We ask at which biaxial strain in the (0001) plane the mean nearest-neighbour distance of Cd3TeSe2 (P3m1) reaches 2.6481 Å, within 0.0010 Å. We answer this with bond-order calculations in LAMMPS. Calculations are available only at 0, +1, +2 and +3 %.

We begin with 0 %, which gives 2.6413 Å. The current result is too low. It is known that stretching a crystal usually moves its atoms apart. This points to +1 %, which yields 2.6462 Å. We are moving in the right direction. The step was too small, so we try +3 %. The result is 2.6562 Å. The results at +1 % and +3 % bracket the target. The next run uses +2 %, between the two. This yields 2.6511 Å. Between +1 % and +2 %, two neighbouring settings, the result passes the target of 2.6481 Å. Both results lie outside the tolerance. With 2.6462 Å, +1 % is the closer of the two. The target would be reached at roughly +1.4 % on a straight line.